At which biaxial strain in its plane does the film height of GeSb2Te4 (single layer) come to 10.758 Å, within 0.020 Å? We answer this with PBEsol calculations in GPAW 26.7.0. Only the following settings can be computed: 0, +0.75, +1.5 and +3 %.

First run: at +0.75 %, the value is 10.842 Å.

The result exceeds the target. We need a second point to see the trend. At +1.5 %, the value is 10.768 Å.

That lies within the tolerance. The search took two runs.